Which of these 8 crystals of space group Pm-3m has a bulk modulus of 78.9 GPa, within 2.0 GPa? We find out by calculating bulk modulus for one candidate after another with PBE+D3(BJ) in VASP. Earlier calculations give us the mean nearest-neighbour distance for each candidate, listed here:

<table>
<tr><th>candidate</th><th>mean nearest-neighbour distance (Å)</th></tr>
<tr><td>Se</td><td>2.79</td></tr>
<tr><td>Sr3PbO</td><td>2.79</td></tr>
<tr><td>Te</td><td>3.15</td></tr>
<tr><td>Sr3MgO4</td><td>2.50</td></tr>
<tr><td>SrMg3O4</td><td>2.28</td></tr>
<tr><td>As</td><td>2.69</td></tr>
<tr><td>S</td><td>2.54</td></tr>
<tr><td>Ca3PbO</td><td>2.60</td></tr>
</table>

For crystals of space group Pm-3m, a larger mean nearest-neighbour distance has mostly gone with a lower bulk modulus in earlier results, so that's a useful guide here.

Our first calculation is for SrMg3O4, and it gives 127.7 GPa. Too high. Next is Se, whose mean nearest-neighbour distance is larger at 2.79 Å, and it gives 79.4 GPa. This one meets the target of 78.9 GPa within the tolerance, which makes it the crystal we were after.